Using the unnamed code with PBE, we determine the strain along [100] under uniaxial stress at which the transverse strain of Mn2PBr (Cm) comes to 0.27 %, allowing a tolerance of 0.05 %. Runs are limited to -2, -1, +1 and +2 %, and no intermediate settings are available.

Starting at +1 %, we obtain -0.27 %. Physically, a crystal that is stretched in one direction usually shrinks across it. As the value so far is too low, the next run was made with -2 %, which yields 0.51 %.

Drawing a straight line through the two most recent points gives about -1.1 % for the target. The closest setting we can use is -1 %, and it yields 0.26 %. This agrees with the target of 0.27 % within the tolerance, and the search ends after three runs.